### Choice of share of Ta replaced by Nb for a target volume per atom in K3Ta3B2O12 (P-62m)

I ask at which share of Ta replaced by Nb the volume per atom of K3Ta3B2O12 (P-62m) reaches 13.74 Å³, within 0.01 Å³, and answer it with MACE-MPA-0 calculations in MACE. Only the settings 0, 33.3, 66.7 and 100 % are open to calculation.

A first calculation at 0 % yields 13.50 Å³. The first run used a setting at one end of the available range, and its result was too low. Only the settings on one side of it are left, so I run 66.7 % next. It gives 13.67 Å³.

Drawing a straight line through the two latest results, I expect the target at roughly 94 %. The nearest setting I can use is 100 %. It gives 13.74 Å³. This result lies close enough to 13.74 Å³, and the search ends after three runs.

The table below gathers every run from this entry, in the order I carried them out.

| share replaced (%) | volume per atom (Å³) |
|---|---|
| 0 | 13.50 |
| 66.7 | 13.67 |
| 100 | 13.74 |